## Memo: pressure needed to reach a target minimum direct gap for Sb2TeSe2 (R-3m)

This memo reports a search for the pressure at which Sb2TeSe2 (R-3m) has a minimum direct gap of 0.703 eV, to within 0.010 eV. All runs use HSE06+D3 in VASP 6.6.1. Only the following settings can be checked: 0, 0.5, 1 and 2 GPa.

Run 1 was made at 0 GPa and gave 0.878 eV. Too high at the extreme setting means every candidate left lies on one side of it. The next run uses 1 GPa and returns 0.703 eV. The result meets the target (0.703 eV) within tolerance. Search complete.